One candidate at a time, PET-OMat-S calculations in UPET give the surface energy of 12 films with (11-20) faces, with the aim of reaching 0.35 J/m² within 0.07 J/m². Earlier calculations give the following mean nearest-neighbour distance for each of the candidates.

```
candidate         crystal structure    film  mean nearest-neighbour distance (Å)
CdS(11-20)                 wurtzite   6.2 Å                                 2.51
VGaC2(11-20)                    R3m   6.6 Å                                 1.88
AlIn2P3(11-20)                 P3m1   6.1 Å                                 2.45
Co2PBr(11-20)                 P-6m2   8.1 Å                                 2.23
MnCrTe2(11-20)                P-3m1   8.4 Å                                 2.75
Li3AgPCl(11-20)                 R3m  14.2 Å                                 2.41
Al4SbAsP2(11-20)                R3m   6.1 Å                                 2.41
In2SbAs(11-20)                  R3m   6.7 Å                                 2.75
YTaC2(11-20)                   R-3m   6.5 Å                                 2.15
LiNiSeS(11-20)                 P3m1   5.2 Å                                 2.30
Nb4C3(11-20)                   R-3m   4.7 Å                                 2.10
TiSiC2(11-20)                  P3m1   8.0 Å                                 1.90
```

Since earlier results for films with (11-20) faces show that those with a larger mean nearest-neighbour distance mostly have a lower surface energy, the mean nearest-neighbour distance of each candidate offered a guide to where its surface energy would lie.

1. The first candidate is Al4SbAsP2(11-20), and its surface energy comes out as 0.69 J/m².
2. The result is too high. Turning to a larger mean nearest-neighbour distance, the next candidate is CdS(11-20) (2.51 Å), which gives 0.34 J/m².

This crystal is the one that was looked for, and the search ends after two runs.